The pressure at which K2CuAs (Cmcm) reaches a given density

For K2CuAs (Cmcm), which pressure gives a density of 3.322 g/cm³, within 0.030 g/cm³? Each run is a PBE calculation in GPAW 26.7.0. Only the following settings are available: 0, 1.5, 3 and 4.5 GPa.

The first run is at 0 GPa. It gives 3.127 g/cm³. Because pressure raises the density and the current value is too low, the next setting to try is 3 GPa. This yields 3.499 g/cm³. By a linear estimate the target lies near 1.6 GPa. The nearest setting available is 1.5 GPa. Result: 3.331 g/cm³. The run at 1.5 GPa gives 3.331 g/cm³. This meets the target of 3.322 g/cm³. The search took three runs.

The runs described so far are listed below in order.

```
pressure (GPa)  density (g/cm³)
0                         3.127
3                         3.499
1.5                       3.331
```